The question here is which of 11 crystals of space group I4/mcm reaches a density of 6.419 g/cm³, within 0.200 g/cm³. Candidates are calculated one after the other with PBEsol, using VASP 6.6.1.

The following table shows the mean atomic mass of all candidates, known in advance.

```
candidate  mean atomic mass (u)
CuRh2                        90
Ca5Si3                       36
GaInS3                       56
InTlS2                       96
V5PbB2                       60
In2Co                        96
SrBe2N2                      27
YAlO3                        33
CaSnO3                       41
SrSnO3                       51
Fe2B                         41
```

Within crystals of space group I4/mcm, previous results show a link between the two properties: a higher mean atomic mass mostly means a higher density. The next candidate is chosen with this in mind.

1. First, Ca5Si3 is calculated. Its density is 2.265 g/cm³.
2. To bring the result up, the search picks a crystal with a higher mean atomic mass: CuRh2 (90 u). It gives 11.263 g/cm³.
3. Drawing a straight line through the last two points gives a mean atomic mass of roughly 61 u for the target, and the nearest remaining candidate, V5PbB2 (60 u), yields 7.934 g/cm³.
4. Too high, so the next choice is CaSnO3, whose mean atomic mass is lower (41 u). The result is 5.462 g/cm³.
5. By a linear estimate from the last two results, the target corresponds to a mean atomic mass near 48 u. The closest remaining candidate is SrSnO3 (51 u), which yields 6.367 g/cm³.

With this result the search is complete. It took five runs in total.